A search over pressure for a given density in TaC (rock salt)

To see at which pressure TaC (rock salt) attains a density of 14.441 g/cm³, within 0.020 g/cm³, we run a sequence of calculations with TPSS in VASP 6.6.1. The calculations are limited to a fixed set of settings, namely 0, 2.5, 5 and 7.5 GPa, and no values in between are available.

Starting at 0 GPa, we find 14.322 g/cm³. The value so far is too low. Since pressure raises the density, the next setting should lie on the side this indicates, and so we take 5 GPa, which gives 14.535 g/cm³. A straight line through the last two runs reaches the target at about 2.8 GPa. The nearest available setting is 2.5 GPa, and it gives 14.430 g/cm³. That meets the tolerance, and we can stop after three runs.